Which of these 11 crystals that contain titanium has an elastic constant C33 of 464.1 GPa, within 10.0 GPa? We find out by calculating elastic constant C33 for one candidate after another with PET-MAD-S 1.6 in UPET 0.3.1. The table below collects the formation energy of the candidates, as found in earlier calculations.

| candidate | formation energy (eV/atom) |
|---|---|
| TiSi4C5 (R3m) | -0.288 |
| TiSiN2 (R-3m) | -1.115 |
| HfTiCN (P3m1) | -1.362 |
| ZrTiC2 (P6_3mc) | -0.528 |
| TiAgIrRu (P3m1) | 0.036 |
| TiAgRu2 (P4/mmm) | -0.048 |
| Hf4TiN5 (I4/mmm) | -1.916 |
| Ti2TaMo3 (P4/mmm) | -0.112 |
| Ti4Al3 (P6/mmm) | -0.387 |
| HfTi2Nb2N5 (R-3m) | -1.635 |
| TiBN2Cl (I-4m2) | -1.035 |

Earlier results for crystals that contain titanium show that those with a higher formation energy mostly have a lower elastic constant C33. We can use that to guide the choice. First up is TiBN2Cl: 317.9 GPa. Too low. Next is HfTi2Nb2N5, whose formation energy is lower at -1.635 eV/atom, and it gives 376.5 GPa. Since the result is below the target, we pick Hf4TiN5 with its lower formation energy of -1.916 eV/atom. That gives 469.2 GPa. That matches the target of 464.1 GPa within the tolerance, so this crystal is the one we wanted.